Finding the strain along [100] under uniaxial stress that gives Al2Ga2As3P (Cm) a target density

At which strain along [100] under uniaxial stress does the density of Al2Ga2As3P (Cm) reach 4.040 g/cm³, within 0.004 g/cm³? We answer this with a series of MACE-MPA-0 calculations in MACE 0.3.16. Runs were possible at -2, -1, 0, +1 and +2 % and at no other settings, which limits the question to these points.

The search opens with a run at 0 %, which gives 4.084 g/cm³. The value so far was too high. Because stretching a crystal usually lowers its density, the next run used +1 %, which gave 4.062 g/cm³.

A linear estimate from the last two runs points to about +2.0 %, so we run at +2 %, the closest available setting, and obtain 4.041 g/cm³. That is close enough to the target of 4.040 g/cm³, and the search is complete after three runs.